Solution sheet: biaxial strain in the (10-10) plane and the band gap of CdS (P6_3mc)

We look for the biaxial strain in the (10-10) plane that brings the band gap of CdS (P6_3mc) to 1.005 eV. A deviation of 0.007 eV is allowed. The method is PBEsol, in VASP 6.6.1. Runs are possible only at 0, +0.5, +1 and +1.5 %.

The first run is at +1.5 %. It gives 0.919 eV. The first run sat at an end of the range. Its value was too low. So only the settings on one side are left. We try +1 % next and get 0.956 eV. Draw a straight line through the last two results. It meets the target near +0.34 %. So the next run is at +0.5 %, which gives 0.991 eV. This moved toward the target, but not far enough. The next run is at 0 %. It gives 1.026 eV. The target 1.005 eV lies between the results for 0 % and +0.5 %. Neither result is within the tolerance. The closest is +0.5 %, with 0.991 eV. A straight line between the two results reaches the target at about +0.30 %.